Which of 9 crystals of space group P6_3mc has a transverse speed of sound of 1.88 km/s, to within 0.08 km/s? To answer this, the transverse speed of sound is calculated candidate by candidate with PET-MAD-S 1.6, using UPET 0.3.1. The table below gives the known mean atomic mass of all candidates.

```
candidate  mean atomic mass (u)
TaSiC2                       58
ScGaAu                      104
LiCSN                        16
TiSiC2                       25
KSnP                         63
TaGeC2                       69
HgZnTe2                     130
LuCdGe                      120
SrCaMg4                      37
```

For crystals of space group P6_3mc, earlier results indicate that a higher mean atomic mass mostly comes with a lower transverse speed of sound, so the next candidate is picked accordingly.

1. The first candidate is TaGeC2, for which the transverse speed of sound comes out as 3.32 km/s.
2. Since the result lies above the target, we turn to a crystal with a higher mean atomic mass, namely LuCdGe at 120 u. It gives 1.77 km/s.
3. By a straight line through the last two results, the target lies near a mean atomic mass of 116 u. ScGaAu comes closest among the rest (104 u) and gives 2.08 km/s.

With the target set at 1.88 km/s, the computed values and the rule behind the search indicate that the crystal sought should have a mean atomic mass somewhere between 104 u and 120 u. None of the untried candidates lies in that range, so the search ends after three runs. The result that came nearest was 1.77 km/s, obtained for LuCdGe.